Which of 10 crystals that contain selenium has a band gap of 0.57 eV, within 0.09 eV? The band gap is calculated for one candidate at a time with HSEsol in VASP 6.6.1. Prior to these calculations, all structures were relaxed using PBEsol. The table below gives the known mean atomic mass for every candidate.

| candidate | mean atomic mass (u) |
|---|---|
| Mg6TeSeS4 (P3m1) | 40.05 |
| Zn6Se5S (P3m1) | 68.27 |
| WMoSe6 (P4mm) | 94.20 |
| HgSe (zinc blende) | 139.78 |
| ZrHfSe2S2 (C2) | 81.96 |
| Cd3HgSe4 (P-43m) | 106.71 |
| Sc2SeO2 (I4/mmm) | 40.18 |
| CdSnTeSe (P3m1) | 109.42 |
| Pb5Te4Se (R-3m) | 162.54 |
| CdPb2SeS2 (P3m1) | 111.65 |

For crystals that contain selenium, previous results indicate that the band gap is mostly smaller where the mean atomic mass is higher. The choice of candidates is guided accordingly.

Calculation begins with CdSnTeSe, which gives 0.00 eV. Since the value falls short of the target, the next candidate has a lower mean atomic mass. This is ZrHfSe2S2 (81.96 u), which yields 2.33 eV. From the last two results, a straight line indicates a mean atomic mass of roughly 102.70 u. Cd3HgSe4, whose mean atomic mass of 106.71 u is nearest among those left, gives 0.98 eV. Result: no crystal found. Judging by the results so far and the rule that guided the search, the mean atomic mass of the sought crystal is expected to lie between 106.71 u and 109.42 u. No untried candidate lies in this interval. The closest result was 0.98 eV, for Cd3HgSe4.